## The biaxial strain in the (0001) plane at which ZnS (P6_3mc) reaches a given band gap

Using HSE06@PBE in GPAW, we look for the biaxial strain in the (0001) plane that gives ZnS (P6_3mc) a band gap of 3.38 eV, within 0.01 eV. Before these calculations were made, the structures were relaxed with r2SCAN, a different method. For this question the available settings are -1.5, 0, +1.5 and +3 %, and the answer must be drawn from among them.

The first run, at 0 %, gives 3.35 eV. The value is too low. Since one run alone does not show which way to go, we make a second at -1.5 %, which gives 3.38 eV. With 3.38 eV at -1.5 % the target is met, and the search ends after two runs.